## Fermi velocity of Co2NiCu (R3m) as a function of biaxial strain in the (10-10) plane

Target: a Fermi velocity of 3.13 ×10⁵ m/s within 0.01 ×10⁵ m/s for Co2NiCu (R3m). Variable: biaxial strain in the (10-10) plane. Calculations: AM05, SIESTA. The geometries used here come from a relaxation with PBEsol. Restriction: the setting is limited to 0, +0.8, +1.6 and +2.4 %.

First run, at 0 %: 3.22 ×10⁵ m/s. Since the first run already sat at an end of the range and came out too high, every remaining candidate lies on one side of it. Next: +0.8 %. Result: 3.21 ×10⁵ m/s. Right direction, too short. Next run at +1.6 %: 3.18 ×10⁵ m/s. The linear estimate is about +2.93 %, and the nearest setting available is +2.4 %. It gives 3.13 ×10⁵ m/s. This is within the tolerance, and the search ends.